# Finding a crystal with a given minimum direct gap among crystals that contain phosphorus

PBE calculations in Quantum ESPRESSO are run on 12 crystals that contain phosphorus, one at a time, until one shows a minimum direct gap of 1.9 eV within 0.1 eV. The crystal structures had been relaxed with PBEsol before these calculations.

The mean atomic mass of each candidate is already known:

| candidate | mean atomic mass (u) |
|---|---|
| GaInAsP (Cm) | 72.61 |
| K4BeP2 (R-3m) | 32.48 |
| ZnPdP4 (Pc) | 49.28 |
| AuAsP2Se7 (C2) | 80.60 |
| Al8Sb3AsP4 (R3m) | 48.75 |
| CsTlP2S6 (Imm2) | 59.16 |
| Al7GaP8 (R3m) | 31.65 |
| In5As2P3 (I-4m2) | 81.69 |
| TaVP2O10 (Amm2) | 32.42 |
| Al2GaIn4P7 (R3m) | 57.13 |
| Al3Ga2AsP4 (Cm) | 41.92 |
| Mg6AsP3 (R-3m) | 31.37 |

The choice follows a trend from earlier results for crystals that contain phosphorus: where the mean atomic mass is higher, the minimum direct gap is mostly smaller.

For In5As2P3, the first candidate, the calculated minimum direct gap is 0.2 eV. To raise the value, the next choice has a lower mean atomic mass: K4BeP2, with 32.48 u, giving 1.3 eV. This is too low, so the next candidate has a lower mean atomic mass: Al7GaP8, at 31.65 u. It gives 2.2 eV. This is too high, so the next candidate has a higher mean atomic mass: TaVP2O10, at 32.42 u. It gives 2.0 eV. With this result, the crystal fits the target of 1.9 eV, and no further candidates are needed. The search took four runs.